Finding the biaxial strain in the (001) plane that gives Zn3Te2S (C222) a chosen in-plane stress

For Zn3Te2S (C222), the in-plane stress depends on the biaxial strain in the (001) plane. The search seeks an in-plane stress of -1.855 GPa, within 0.200 GPa. The calculations use GPAW 26.7.0 with PBEsol. The possible settings are -2.4, -1.2, +1.2 and +2.4 %. Values between them were not calculated.

A first calculation at -1.2 % yields -0.940 GPa. So far the value was too high. The search moved to -2.4 % because more stretching needs more tensile stress. This run gave -1.958 GPa. This is close enough to the target. The search took two runs in all. Interpolating between the runs, exactly -1.855 GPa corresponds to about -2.28 %.